# Selecting from crystals that contain nitrogen by band gap

The question was which of 10 crystals that contain nitrogen had a band gap of 1.7 eV, within 0.1 eV. The band gap was calculated for one candidate at a time with AM05 in VASP 6.6.1. Prior to these calculations, r2SCAN had been used to relax the crystal structures. The following table lists the known mean atomic mass of each candidate.

| candidate | mean atomic mass (u) |
|---|---|
| Hf3Ge3N8 (C2) | 62 |
| YSc4InN6 (Cm) | 39 |
| BeAl2SiN4 (I-42m) | 18 |
| ZrHfTi4N6 (Cm) | 45 |
| WMo3N4 (P-6m2) | 66 |
| HfInN2 (P4/mmm) | 80 |
| Hf3NbN4 (Pm-3m) | 86 |
| ZrTiN2O (I4mm) | 37 |
| Si3Ge3N8 (R-3m) | 30 |
| YSc4AlN6 (Cm) | 32 |

In selecting candidates, I relied on the trend found earlier for crystals that contain nitrogen: those with a higher mean atomic mass mostly showed a smaller band gap.

1. The calculation for ZrTiN2O, the first candidate, gave 0.9 eV.
2. To bring the value up, the search moved to a lower mean atomic mass: BeAl2SiN4, with 18 u, gave 3.3 eV.
3. The result was too high. A candidate with a higher mean atomic mass was therefore chosen, YSc4AlN6 at 32 u, and it gave 0.2 eV.
4. A straight line through the last two results placed the target at a mean atomic mass of about 25 u. Of the remaining candidates, Si3Ge3N8 came nearest, with 30 u, and gave 1.7 eV.

It was thus the crystal the search had aimed at, and no further candidates were examined.